## Search among crystals that contain oxygen for a set mean nearest-neighbour distance

Target: a mean nearest-neighbour distance of 1.4323 Å, within 0.0300 Å, for one of 11 crystals that contain oxygen. Calculations are done one at a time with r2SCAN+D4 in VASP 6.6.1. Known mean atomic masses of the candidates:

```
candidate            mean atomic mass (u)
CdO (P4_2/mnm)                      64.20
Cu2O (antifluorite)                 47.70
LiAlO2 (R-3m)                       16.48
BaBiO3 (C2/m)                       78.86
LaClO (P4/nmm)                      63.45
NaHO (P4/nmm)                       13.33
Ag3PO3 (R3c)                        57.51
LiBO2 (I-42d)                       12.44
LiAl2AgO4 (P-6m2)                   29.10
Sb2O3 (Fd-3m)                       58.30
MgCdO2 (P3m1)                       42.18
```

Earlier results for crystals that contain oxygen show that those with a higher mean atomic mass mostly have a larger mean nearest-neighbour distance. This guides the choice. Beginning with LaClO gives 2.6368 Å. To bring the value down, NaHO is chosen (mean atomic mass 13.33 u, lower). Result: 1.4204 Å. NaHO meets the target with 1.4204 Å, after two runs.